At which biaxial strain in its plane does the mean nearest-neighbour distance of BN (single layer) come to 1.494 Å, within 0.002 Å? The question is addressed by calculations with PBE, carried out in VASP. Calculations are available only at 0, +1, +2 and +3 %, so the question can be answered only for these settings.

The first run, at +2 %, gives 1.480 Å.
As the result is too low and stretching a crystal usually moves its atoms apart, the search moves to +3 %. That run gives 1.494 Å.
That value is acceptable, and the search is complete.